The task is to find, among 12 crystals of space group P-43m, a crystal with a transverse speed of sound of 2.80 km/s, within 0.06 km/s. We calculate the transverse speed of sound for one candidate after another, with PET-OMAD-S in UPET 0.3.1.

Before starting, it helps to recall the mean nearest-neighbour distance of the candidates, known from earlier calculations:

```
candidate    mean nearest-neighbour distance (Å)
In4BiP3                                   2.6106
NaLi7Se4                                  2.5985
Zn4Se3S                                   2.3771
B4Sb3As                                   2.1687
MgZn3S4                                   2.3413
Mg4Ni3AgSb4                               2.6282
Ge7C                                      2.2141
Ga3BP4                                    2.1481
Al3BP4                                    2.1584
Hg4SeS3                                   2.5607
NaLi4Ag3S4                                2.5604
In3BP4                                    2.2229
```

The choice is guided by what earlier results show for crystals of space group P-43m. Within this group, a larger mean nearest-neighbour distance mostly comes with a lower transverse speed of sound. The first candidate is NaLi7Se4, and its transverse speed of sound comes out as 2.72 km/s. That lies below the target, so we look for a smaller mean nearest-neighbour distance. The choice is Hg4SeS3, whose mean nearest-neighbour distance is 2.5607 Å, and the result is 1.34 km/s. With Hg4SeS3, the value moved away from the target rather than towards it. The mean nearest-neighbour distance alone does not settle the question, so the search continues. We are below the target, and a crystal with a smaller mean nearest-neighbour distance comes next: Ge7C, at 2.2141 Å. Its result is 2.80 km/s. This is close enough to the target, so we have found the crystal in question.